The aim is to find the pressure at which the volume per atom of InBSb2 (P3m1) equals 25.117 Å³ to within 0.200 Å³. Calculations were performed with PBE in the unnamed plane-wave code. Calculations are available only at 0, 1.5, 3, 4.5 and 6 GPa.

The initial calculation at 0 GPa yields 26.484 Å³. It is known that pressure lowers the volume per atom. As the value so far is too high, the next run used 3 GPa and yielded 25.025 Å³. This value lies within the tolerance of the target, and the search stops here.